## Matching a wanted bulk modulus within a set of crystals that contain indium

The task is to find, among 9 crystals that contain indium, one whose bulk modulus is 45.81 GPa, within 1.00 GPa. Candidates are calculated one after another with PET-MAD-S 1.6+D3(BJ) in UPET.

From earlier calculations, the mean nearest-neighbour distance of each candidate is already known:

| candidate | structure | mean nearest-neighbour distance (Å) |
|---|---|---|
| AlIn4Sb5 | R3m | 2.76 |
| Ga3InSb4 | P-43m | 2.67 |
| In6As5P | P3m1 | 2.61 |
| In2CS | P3m1 | 2.27 |
| AlGaIn4Sb2As4 | C2 | 2.59 |
| GaInSb2 | P-4m2 | 2.70 |
| ScAl2InN4 | R3m | 2.13 |
| In2Te5 | Cmc2_1 | 2.82 |
| Ga3In2P5 | C2 | 2.39 |

Among crystals that contain indium, a larger mean nearest-neighbour distance has mostly gone with a lower bulk modulus in earlier results, and this guides which candidate we try. First up is Ga3In2P5, which gives 75.22 GPa. That result is too high, so a crystal with a larger mean nearest-neighbour distance comes next: AlGaIn4Sb2As4, whose mean nearest-neighbour distance is 2.59 Å. It gives 55.18 GPa. Following a straight line through the last two points, we look for a mean nearest-neighbour distance near 2.68 Å. That leads to Ga3InSb4 (2.67 Å), with a result of 47.91 GPa. A straight line through the last two results puts the target at a mean nearest-neighbour distance of about 2.69 Å. Of the remaining candidates, GaInSb2 comes closest, with 2.70 Å, and gives 46.18 GPa. The value is within the tolerance, so the search ends with this crystal after four runs.